We want to find, among 13 films with (100) faces, one whose ionisation energy is 6.7 eV to within 0.2 eV. Each candidate is calculated in turn with PBE0@PBE in GPAW. These calculations start from structures previously relaxed with LDA. Earlier calculations give the band gap for every candidate, as listed in the following table.

```
candidate        crystal structure    film  band gap (eV)
Li2Bi2Se3S(100)               Imm2  14.0 Å            1.8
Al2InAs3(100)                I-4m2   8.2 Å            2.3
CO2(100)                  P4_12_12   4.0 Å            7.5
ZrHfO4(100)                   Pmmn   7.1 Å            6.1
IrSbS(100)                  Pmn2_1   3.8 Å            1.4
Ga2InAs3(100)                 Imm2   8.1 Å            2.3
AlGaO3(100)                   C2/m  11.5 Å            5.9
HfGeO4(100)                   Cmmm   9.7 Å            3.3
ZnHgF4(100)                   Cmmm  14.0 Å            4.3
LiAgS(100)                    Cmcm   6.8 Å            3.7
SiGeO4(100)                 Pmn2_1   4.1 Å            2.9
InHO2(100)                  Pmn2_1   8.1 Å            4.1
ZnO(100)                  P4_2/mnm   5.6 Å            4.0
```

Earlier results for films with (100) faces show that those with a larger band gap mostly have a higher ionisation energy. This guides the choice of the next candidate.

The search opens with LiAgS(100), whose ionisation energy is 6.1 eV. The result is too low. Following the rule of thumb, we pick ZnHgF4(100), which has a larger band gap of 4.3 eV, and obtain 10.0 eV. The last two results, taken along a straight line, point to a band gap of about 3.8 eV. Among those left, ZnO(100) with 4.0 eV is nearest, and it gives 7.2 eV. Here the search comes to an end without success. According to the guiding rule and the values computed so far, the wanted crystal should have a band gap from 3.7 eV to 4.0 eV, but no untried candidate lies in that range. The nearest result was that of ZnO(100), 7.2 eV.